Crystals that contain sulfur screened by minimum direct gap

Which of 11 crystals that contain sulfur had a minimum direct gap of 3.281 eV, to within 0.080 eV, was determined by calculating one candidate at a time with MS2 in GPAW 26.7.0. The formation energy of each candidate was known from earlier calculations and is listed in the table below.

```
candidate         formation energy (eV/atom)
Pb2SeS (P4/mmm)                        -0.52
Zn4TeSeS2 (Cm)                         -0.62
Ga2CS (R3m)                            -0.02
Mg4TeSeS2 (Cm)                         -1.34
CsLi3S2 (P-3m1)                        -1.11
MgCd2SeS2 (P3m1)                       -0.90
Pb3TeSeS (P3m1)                        -0.46
Ga4SeC2S (I-4)                         -0.08
ZnCdSeS (R3m)                          -0.66
MgCdSeS (R3m)                          -1.03
CsCu3S2 (P-3m1)                        -0.49
```

Among crystals that contain sulfur, a higher formation energy had mostly gone with a smaller minimum direct gap in earlier results, and the candidates were chosen accordingly.

Pb2SeS was calculated first and gave 0.221 eV. The result fell short of the target, and CsLi3S2, whose formation energy was -1.11 eV/atom, was chosen for its lower formation energy. It gave 3.300 eV. This crystal was the one sought, and no further candidates were examined.